## Search over biaxial strain in the (0001) plane for a set minimum direct gap in MoS2 (R3m)

LDA calculations in GPAW are used to find the biaxial strain in the (0001) plane that gives MoS2 (R3m) a minimum direct gap of 1.733 eV. A result within 0.010 eV counts as a match. The settings that can be computed are 0, +0.75, +1.5 and +2.25 %.

Starting at 0 % gives a value of 1.824 eV. The first run sat at the edge of the available settings. It came out too high. Settings on only one side are left to try. The run with +1.5 % gives 1.649 eV. The next setting comes from a straight line through the last two runs, which gives about +0.78 %. The nearest available choice is +0.75 %. The run there gives 1.735 eV. This lies close enough to the target of 1.733 eV. The search stops after three runs.